The task is to find the biaxial strain in the (0001) plane that brings the mean nearest-neighbour distance of Ni3Ir3Si2Ge (P-6) to 2.3427 Å within 0.0030 Å. I use PBE in VASP 6.6.1 for each run. For the calculations, I am limited to -2.25, -1.5, -0.75 and 0 %.

I start at 0 %, which gives 2.3501 Å. With the value too high, I use the fact that stretching a crystal usually moves its atoms apart and pick −0.75 % next. This gives 2.3373 Å. The results for −0.75 % and 0 % lie on either side of the target of 2.3427 Å, and there is no setting between them. Neither is within the tolerance. The closer one is −0.75 %, with 2.3373 Å. By linear interpolation the target corresponds to about −0.43 %.